**Finding the strain along [100] under uniaxial stress at which BN (Fmm2) reaches a given transverse strain**

The transverse strain of BN (Fmm2) depends on the strain along [100] under uniaxial stress. We seek the setting that gives 0.317 %, within 0.040 %, using calculations with rVV10 in Quantum ESPRESSO. Only the settings -2.4, -1.2, +1.2 and +2.4 % may be used for runs. Intermediate values are not accessible.

At -1.2 %, the initial run gives 0.196 %. As the value found so far is too low and a crystal that is stretched in one direction usually shrinks across it, the search continues with -2.4 %. The result at this setting is 0.389 %. We conclude that the target of 0.317 % cannot be met with the available settings. It falls between the results for -2.4 % and -1.2 %, neighbours in the list, and both miss the tolerance. The closest result, 0.389 %, belongs to -2.4 %. A linear fit between the two points reaches the target at about -2.0 %.